The question here is which of 13 crystals that contain indium has a minimum direct gap of 2.12 eV, within 0.10 eV. The minimum direct gap is calculated for one candidate at a time with r2SCAN0 in VASP 6.6.1. Relaxed structures were taken from a prior step with PBEsol.

Each candidate's mean atomic mass is known in advance, as the following table shows.

```
candidate          mean atomic mass (u)
Ga2InAs3 (P3m1)                    79.8
Y2ScInN4 (P2/m)                    49.2
InAlN2 (P3m1)                      42.5
Y3InN4 (Pm-3m)                     54.7
Y2ScInN4 (P4mm)                    49.2
ScInSi2O7 (C2)                     29.8
ScInCu2O4 (C2/m)                   43.9
ScInN2 (P4/mmm)                    46.9
InAlSb2 (Pmc2_1)                   96.3
AlIn4BN6 (P3m1)                    48.4
Sc2GaInO6 (P-3m1)                  37.0
ScInO3 (P6_3/mmc)                  41.6
AlIn4BP6 (P3m1)                    56.9
```

Among crystals that contain indium, a higher mean atomic mass has mostly gone with a smaller minimum direct gap in earlier results, and the choice of candidates follows this.

For Y3InN4, the first candidate, the minimum direct gap comes out as 1.50 eV. Next comes AlIn4BN6, chosen for its lower mean atomic mass of 48.4 u because the last result was too low, and it yields 2.03 eV. Since the result is close enough to the target of 2.12 eV, this is the crystal sought, found after two runs.